For WMoTe3Se (P3m1), the biaxial strain in the (0001) plane is sought at which the minimum direct gap equals 0.70 eV, within 0.01 eV. Calculations with LDA, carried out in Quantum ESPRESSO 7.5, provide the answer. The crystal structures had previously been relaxed with rev-vdW-DF2, and these calculations were made on the relaxed structures. It should be understood that results can be obtained solely at -2.25, -1.5, -0.75 and 0 %.

The initial run is made at −2.25 %. It gives 0.93 eV. The next run uses −0.75 % and gives 0.78 eV. It was chosen because the first run, at a setting at one end of the range, had given a value that was too high, which left only settings on one side. A linear estimate from the last two results places the target near +0.05 %. The run is therefore made at 0 %, the closest setting available, and yields 0.71 eV. The deviation from the target is within the tolerance, and the search ends here.